A band gap to order: choosing from crystals of four elements

My aim was a crystal with a band gap of 5.9 eV, within 0.2 eV, chosen from 9 crystals of four elements. I calculated each candidate's band gap in turn with G0W0@PBE in VASP. The atomic positions and cells had been relaxed with PBE before I ran these calculations. I started from the known mean atomic mass of each candidate:

| candidate | structure | mean atomic mass (u) |
|---|---|---|
| KNaGeF6 | F-43m | 27.6 |
| Al2SiGeO7 | Cm | 24.2 |
| Sc3BePS4 | P-43m | 33.7 |
| CdHBrO | P6_3mc | 52.3 |
| ScAlBi2O6 | P-6m2 | 58.6 |
| Cs2SnPbI6 | P4/m | 135.3 |
| KLi2AgF4 | I-4 | 29.6 |
| SrLi3InTe4 | P-43m | 81.5 |
| Tl3AsSeS2 | Cm | 118.7 |

For crystals of four elements, earlier results show a clear tendency: a higher mean atomic mass mostly comes with a smaller band gap. I let this guide the choice. First up is KNaGeF6, with a band gap of 10.4 eV. The value is too high, so the next candidate has a higher mean atomic mass: SrLi3InTe4, at 81.5 u, giving 2.1 eV. A straight line through the last two results puts the target at a mean atomic mass of about 56.8 u. Of the remaining candidates, ScAlBi2O6 comes nearest (58.6 u), and it gives 2.0 eV. That step with ScAlBi2O6 took me further from the target, which shows that the mean atomic mass is not everything. The search goes on. Since the value is too low, I chose KLi2AgF4, with a mean atomic mass of 29.6 u, which is lower. The result is 5.8 eV. This is the crystal I was looking for, and the search ends after four runs.